# A worked search: the band gap of crystals that contain tin

Which of 8 crystals that contain tin had a band gap of 2.51 eV, within 0.10 eV? To find out, we calculated the band gap of one candidate at a time, using HSE06@PBE in GPAW 26.7.0. As a first step, done beforehand, the crystal structures had been relaxed with PBEsol. The mean atomic mass of each candidate was known beforehand and is listed below.

<table>
<tr><th>candidate</th><th>mean atomic mass (u)</th></tr>
<tr><td>SiSn2PbO8 (I-4m2)</td><td>50.1</td></tr>
<tr><td>Mg4Si2GeSnO12 (P1)</td><td>26.8</td></tr>
<tr><td>Ge3SnS4 (Cm)</td><td>58.1</td></tr>
<tr><td>WSnO5 (Pmn2_1)</td><td>54.6</td></tr>
<tr><td>PtSn3SeS7 (R3m)</td><td>71.2</td></tr>
<tr><td>Si6GeSnO16 (C2)</td><td>25.7</td></tr>
<tr><td>Ge3SnO8 (C222)</td><td>38.7</td></tr>
<tr><td>W3GeSn2O15 (Cm)</td><td>52.5</td></tr>
</table>

Our choice was guided by earlier results for crystals that contain tin. In those, a higher mean atomic mass had mostly come with a smaller band gap. Our first calculation was for Si6GeSnO16, which gave 5.88 eV. The result was above the target. We therefore picked WSnO5, with a higher mean atomic mass of 54.6 u, and got 2.53 eV. That was close enough, and we had found the crystal we were after.